**Searching crystals of four elements for a wanted bulk modulus**

The task is to find which of 10 crystals of four elements has a bulk modulus of 223 GPa, within 7 GPa. For this, the bulk modulus of one candidate after another is calculated with PET-MAD-S 1.6, using UPET 0.3.1.

Before the search is started, the known values of volume per atom for the candidates are listed, taken from earlier calculations.

\begin{tabular}{lr}
\hline
candidate & volume per atom (Å³) \\
\hline
Nb3AlPtMo3 (Pmm2) & 16.299 \\
LiMg2GaS4 (I-42m) & 21.466 \\
Zr2NbCN2 (Imm2) & 11.978 \\
Al2CdSnSb4 (Cm) & 32.005 \\
Al6Sb3AsP2 (P31m) & 25.271 \\
Cu3AgSb4S8 (Pm) & 21.663 \\
Al2GaIn2P5 (Cm) & 22.386 \\
ScAlGa2N4 (P-42m) & 11.878 \\
Al3Ga2As2P3 (Imm2) & 21.358 \\
NbVCN (P3m1) & 9.858 \\
\hline
\end{tabular}

Among crystals of four elements, a larger volume per atom has mostly been found together with a lower bulk modulus in earlier results. The search is guided by this rule.

The calculation is first made for Cu3AgSb4S8, giving 41 GPa. The value is too low. The next candidate is therefore NbVCN, whose volume per atom of 9.858 Å³ is smaller, and 267 GPa is found for it. From the last two results, a straight line suggests a volume per atom of about 12.156 Å³. The candidate closest to this is Zr2NbCN2, with 11.978 Å³, and a value of 226 GPa is found. A value of 226 GPa is found for Zr2NbCN2, which is close enough to 223 GPa. The search ends here, after three runs.